Among 9 crystals with the rock-salt structure that contain selenium, I'm looking for one whose elastic constant C11 comes to 115.52 GPa, within 5.00 GPa. Method: PBEsol in GPAW 26.7.0, one candidate per run.

Earlier calculations give the formation energy of every candidate, listed below.

```
candidate  formation energy (eV/atom)
PtSe                          -0.0411
GeSe                          -0.2531
CuSe                          -0.0903
SrSe                          -2.0707
LuSe                          -1.6077
ScSe                          -1.6846
MgSe                          -1.2643
PdSe                          -0.2227
YSe                           -1.8652
```

Guide for the choice: in earlier results for crystals with the rock-salt structure that contain selenium, those with a higher formation energy mostly also have a higher elastic constant C11.

Starting with LuSe, the calculated elastic constant C11 is 241.65 GPa. The result is above the target, so the next candidate should have a lower formation energy. SrSe has -2.0707 eV/atom and comes out at 107.73 GPa. The last two results, joined by a straight line, point to a formation energy of about -2.0438 eV/atom. Among the candidates left, YSe is nearest, with -1.8652 eV/atom, and gives 220.43 GPa. Nothing found after three runs. The goal was 115.52 GPa, and the results point to a formation energy somewhere between -2.0707 eV/atom and -1.8652 eV/atom. No candidate left to try sits in that range. The nearest value came from SrSe, with 107.73 GPa.